The pressure required for a given density of AlAgSeO (Pmm2)

The aim is to establish the pressure for which the density of AlAgSeO (Pmm2) lies within 0.03 g/cm³ of 4.69 g/cm³. To this end, runs at several settings were made with revPBE+D3(BJ) in CP2K. Calculations can be performed only at the following settings: 0, 0.5, 1.5 and 2 GPa.

The search begins at 0 GPa, where the value obtained is 4.10 g/cm³.

The value obtained so far is too low. Since pressure raises the density, the next run is made at 1.5 GPa, which gives 4.69 g/cm³. This result agrees with the target of 4.69 g/cm³ within the tolerance, and the search ends after two runs.